**Finding a given mean nearest-neighbour distance among crystals of space group P4/mmm that contain sulfur**

A mean nearest-neighbour distance of 2.6028 Å, within 0.0200 Å, is sought among 10 crystals of space group P4/mmm that contain sulfur. The mean nearest-neighbour distance of each candidate is obtained separately from a PET-OMat-S calculation in UPET 0.3.1. What is known beforehand is the mean atomic mass of each candidate, as given below.

| candidate | mean atomic mass (u) |
|---|---|
| LiBiS2 | 70.01 |
| CdPbSeS | 107.66 |
| MgZnSeS | 50.18 |
| HfSnSO2 | 72.25 |
| ScMnS2 | 41.00 |
| SnPbTeS | 121.39 |
| KLaSn2S6 | 60.78 |
| MgPbSeS | 85.63 |
| Na4Ca2CS2 | 27.58 |
| Mg2SO | 24.17 |

Within crystals of space group P4/mmm that contain sulfur, previous results suggest that a higher mean atomic mass usually comes with a larger mean nearest-neighbour distance, so the mean atomic mass serves as a guide.

First to be calculated is LiBiS2, which comes out at 2.7217 Å. Since the result lies above the target, the next candidate should have a lower mean atomic mass. The crystal KLaSn2S6, with 60.78 u, gives 2.7212 Å. To bring the result down, a crystal with a lower mean atomic mass is needed, and ScMnS2, with a mean atomic mass of 41.00 u, gives 2.5861 Å. With this the result falls inside the tolerance, which identifies the crystal that was looked for.